Calculations with PBEsol, performed in VASP 6.6.1, are used to determine the pressure at which NaNO2 (Imm2) attains a lattice parameter b of 5.3673 Å, to within 0.0050 Å. The set of settings at which calculations were possible is limited to 0, 2.5, 5 and 10 GPa.

The starting point is 0 GPa, for which the calculation returns 5.4178 Å.

The value obtained so far is too high. Since pressure usually shortens the lattice parameters, the next run uses 5 GPa, which gives 5.3448 Å.

A straight line through the last two results reaches the target at about 3.5 GPa. The nearest available setting is 2.5 GPa, which gives 5.3689 Å.

The result is therefore within the tolerance, and the search concludes.